**Finding a crystal with a required Debye temperature among crystals of space group Pmma**

Here we search 10 crystals of space group Pmma for one with a Debye temperature of 336.34 K, accepting a deviation of 10.00 K. The calculations, made one candidate at a time, use SevenNet-l3i5 in SevenNet.

Before we begin, it is helpful to see the mean nearest-neighbour distance of each candidate. The values in the table come from earlier calculations.

| candidate | mean nearest-neighbour distance (Å) |
|---|---|
| SiSn | 2.51 |
| YScAl4 | 2.87 |
| Ni2CuGe2 | 2.44 |
| HfRuSi2 | 2.54 |
| TaNbP2 | 2.52 |
| WMoN2 | 2.19 |
| PtW | 2.75 |
| TaNbC2 | 2.25 |
| HfPdSi2 | 2.57 |
| Sr2SiGeO6 | 2.02 |

Among crystals of space group Pmma, a larger mean nearest-neighbour distance has mostly gone together with a lower Debye temperature in earlier results. This helps us decide which candidate to try next. To begin with, we calculate SiSn and find a Debye temperature of 257.51 K. The result falls short of the target. Following the rule of thumb, we move to a smaller mean nearest-neighbour distance and calculate TaNbC2, whose mean nearest-neighbour distance is 2.25 Å. The result is 544.86 K. From a straight line through the last two results we estimate a mean nearest-neighbour distance of about 2.44 Å. The best match among the remaining crystals is Ni2CuGe2 (2.44 Å), for which we find 328.71 K. Its value matches the target of 336.34 K within the tolerance, so this crystal is the one we sought.